Question: at which biaxial strain in the (0001) plane does the strain normal to the plane of GdH3O3 (P6_3/m) reach -0.3 %, within 0.1 %? Calculations with PBE in VASP answer it. The set of possible settings is fixed. It consists of -1, -0.5, +0.5 and +1 %.

First run: -0.5 %, giving 0.4 %.

Because a crystal that is stretched in a plane usually gets thinner across it and the current value is too high, the next setting to try is +0.5 %. This yields -0.3 %.

The result is close enough to the target -0.3 %. No further run is needed.